Screening crystals of three elements by Fermi velocity

We look for a Fermi velocity of 6.356 ×10⁵ m/s, to within 0.200 ×10⁵ m/s, among 11 crystals of three elements, calculating the candidates one by one with PBEsol in the unnamed code. The crystal structures had been relaxed with PBE before these calculations.

Each candidate comes with a known mean atomic mass, as listed below.

| candidate | structure | mean atomic mass (u) |
|---|---|---|
| MnFeNi | I4mm | 56 |
| Cd2PdPt | C2/m | 132 |
| Mg2PdPt | C2/m | 88 |
| FeCoNi | I4mm | 58 |
| FeNiPt | I4mm | 103 |
| MnCo2Pt | Pmm2 | 92 |
| MnCo2Pd | P4mm | 70 |
| Hg2PdPt | C2/m | 176 |
| Fe2CoNi | Cm | 57 |
| MnCo2Ni | Pmm2 | 58 |
| In2PdPt | C2/m | 133 |

To choose the next candidate, we rely on a trend seen in earlier results for crystals of three elements: a higher mean atomic mass mostly comes with a higher Fermi velocity.

For the first candidate, FeNiPt, the calculation gives 2.893 ×10⁵ m/s. The value is too low. In2PdPt has a higher mean atomic mass, namely 133 u, so it comes next, giving 7.971 ×10⁵ m/s. A straight line through the last two results puts the target at a mean atomic mass of about 123 u. Of the candidates left, Cd2PdPt comes nearest (132 u), and it gives 6.348 ×10⁵ m/s. So this is the crystal in question, and no further candidates need to be checked.